### Finding the strain along [1-100] under uniaxial stress that gives AlFeBi2O6 (R3) a chosen density

At which strain along [1-100] under uniaxial stress does the density of AlFeBi2O6 (R3) reach 8.172 g/cm³, within 0.008 g/cm³? Calculations with SevenNet-0 in SevenNet 0.13.0 answer this. We are restricted to the settings -1.2, 0, +1.2 and +2.4 %, since these are the only ones for which calculations can be run.

The first run, at 0 %, gives 8.280 g/cm³. The value so far is too high. Since stretching a crystal usually lowers its density, the next setting lies on the side that corrects this, and it is +1.2 %. It gives 8.226 g/cm³. A linear estimate from the last two runs places the target near +2.4 %. We take the nearest available setting, +2.4 %, and obtain 8.177 g/cm³. This is close enough to the target, and no further run is needed.